Using HSE06@PBE in GPAW, the electron affinity was computed candidate by candidate to find, among 14 films that contain chlorine, one at 4.50 eV within 0.20 eV. Prior to these calculations, the structures were relaxed with PBE.

Prior calculations supplied the band gap for the candidates, which is tabulated as follows.

| candidate | crystal structure | film | band gap (eV) |
|---|---|---|---|
| K2BrCl(110) | P4/mmm | 6.6 Å | 5.740 |
| CsClO4(001) | F-43m | 16.2 Å | 7.083 |
| Mg2Zn2ClF7(100) | – | 13 Å, Cl at the surface | 2.817 |
| Ag2BrCl(11-20) | R-3m | 6.1 Å | 2.147 |
| CsNaCl2(11-20) | R-3m | 6.7 Å | 5.211 |
| Mg2ClF3(100) | – | 9 Å, Cl at the surface | 4.677 |
| CsTlBrCl(110) | P4mm | 13.7 Å | 4.093 |
| Ca2ClF3(11-20) | R3m | 7.8 Å | 6.505 |
| CsKSnCl6(110) | F-43m | 11.2 Å | 3.954 |
| CaHCl(11-20) | P6_3/mmc | 7.7 Å | 4.680 |
| Cd3Cl2F4(111) | – | 10 Å, Cl at the surface | 4.135 |
| BaSrCl2F2(110) | Imma | 4.3 Å | 6.813 |
| KCl(110) | CsCl type | 10.8 Å | 5.450 |
| KNaCl2(11-20) | R-3m | 8.5 Å | 5.649 |

Among films that contain chlorine, a larger band gap had mostly gone with a smaller electron affinity in earlier results, and this was used to select the next candidate.

The first candidate was CsNaCl2(11-20), with a calculated electron affinity of 1.28 eV.

As the result was too low, Ag2BrCl(11-20) followed, with a smaller band gap of 2.147 eV. It gave 4.49 eV.

This value fell within the tolerance, so the crystal was accepted and the search was concluded.